### Choice of pressure for a target minimum direct gap in KLiTa2O6 (R32)

Problem: at which pressure does the minimum direct gap of KLiTa2O6 (R32) reach 2.66 eV, within 0.01 eV? Calculations with PBEsol in ABINIT answer this. The calculations are restricted to the settings 0, 1.5, 3 and 4.5 GPa.

The first run, at 1.5 GPa, gives 2.58 eV. Since the value is below the target and one run gives no direction, the next run is at 0 GPa. The result is 2.54 eV. The linear estimate from the last two runs is about 4.5 GPa. The next run is at the nearest setting, 4.5 GPa, and gives 2.66 eV. This meets the target 2.66 eV within the tolerance. The search ends, having taken three runs.